The aim is an in-plane stress of -4.61 GPa for ReMo4 (C2/m), with a tolerance of 0.50 GPa. The required biaxial strain in the (001) plane is located by a series of PBEsol calculations in VASP 6.6.1. The settings considered here are restricted to -1, -0.5, +0.5 and +1 %.

The first run, at +1 %, yields 4.25 GPa. It is known that more stretching needs more tensile stress. With the current value too high, the calculation was therefore repeated at +0.5 %, which yielded 2.18 GPa. From a straight line through the two most recent results, the target is expected at about -1.14 %. The run is made at -1 %, the nearest available setting, and gives -4.85 GPa. This lies within the tolerance, and the search was concluded after three runs.